# Which pressure gives NiAgAsCl (R3m) the wanted Fermi velocity

Using VASP with PBEsol, we vary the pressure for NiAgAsCl (R3m) until its Fermi velocity comes to 3.080 ×10⁵ m/s, within 0.050 ×10⁵ m/s. The setting can take the values 0, 5, 10 and 20 GPa, and runs at intermediate settings are not possible.

We start at 0 GPa and obtain 2.812 ×10⁵ m/s.

Run one was made at the edge of the available settings. Its value was too low, which leaves settings on one side only. Setting 5 GPa comes next and gives 3.085 ×10⁵ m/s.

That meets the target of 3.080 ×10⁵ m/s within the tolerance. The search ends after two runs.

Exactly 3.080 ×10⁵ m/s would occur at about 4.91 GPa, interpolated between the runs.